At which share of Cl replaced by Br does the band gap of CsPbCl3 (cubic perovskite) come to 2.656 eV, within 0.030 eV? We answer this with HSE06@PBE calculations in GPAW. The crystal structures stem from an earlier r2SCAN relaxation. Runs are available at 0, 33.3, 66.7 and 100 % and at no other setting.

We start at 100 % and obtain 2.142 eV. With the first run at an end setting already too low, the search continues in the one direction left open. It tries 33.3 % and obtains 2.285 eV.

The change points the right way but falls short. We go on to 0 % and obtain 2.653 eV. The value is close enough to the target, so the search concludes after three runs.

We collect all runs in the following table, in the order in which they are made.

```
share replaced (%),band gap (eV)
100,2.142
33.3,2.285
0,2.653
```